Finding the strain along [1-100] under uniaxial stress that gives IrSn (NiAs type) a target mean nearest-neighbour distance

This search aims to find the strain along [1-100] under uniaxial stress at which IrSn (NiAs type) attains a mean nearest-neighbour distance of 2.725 Å, to within 0.001 Å, using PET-OMat-S calculations in UPET. Because the runs could be performed only at 0, +1.5, +3 and +4.5 %, the search for the wanted value is restricted to these settings.

The first run, at 0 %, gives 2.722 Å. The value so far was too low. Because stretching a crystal usually moves its atoms apart, the next run used +1.5 %, which gave 2.726 Å. The value is therefore acceptable, and the search concludes after two runs in total. By interpolation between the runs, the setting for exactly 2.725 Å is about +1.13 %.